The aim is to find the biaxial strain in the (0001) plane at which BN (P6_3/mmc) has a minimum direct gap of 5.77 eV (tolerance 0.02 eV). Calculations were run with PBE0@PBE in GPAW. Geometry relaxation was done separately with rev-vdW-DF2, and the resulting structures were used as they stood. The available settings are limited to -2.4, -1.2, 0, +1.2 and +2.4 %.

The search begins at 0 %, which yields 5.56 eV. Being too low, the first result leaves the direction open. A second run at +2.4 % returns 5.36 eV. A straight line through the last two runs reaches the target at about -2.5 %. The nearest available setting is -2.4 %, which gives 5.77 eV. This is within the tolerance of the target, so the search ends here.